Calculations with r2SCAN in VASP 6.6.1 are used to find a pressure for Si2Ge3Sn2C (R3m). At that setting, the volume per atom should equal 21.192 Å³ within 0.040 Å³. Calculations are available only at the following settings: 0, 1, 2 and 3 GPa.

The search starts at 0 GPa, which gives 22.054 Å³. So far the result is too high. It is known that pressure lowers the volume per atom. The search therefore moves to 2 GPa. The value there is 21.475 Å³. The last two runs define a straight line. It meets the target at roughly 3.0 GPa. The closest setting available is 3 GPa, with a result of 21.209 Å³. That value falls within the tolerance, and the search stops here.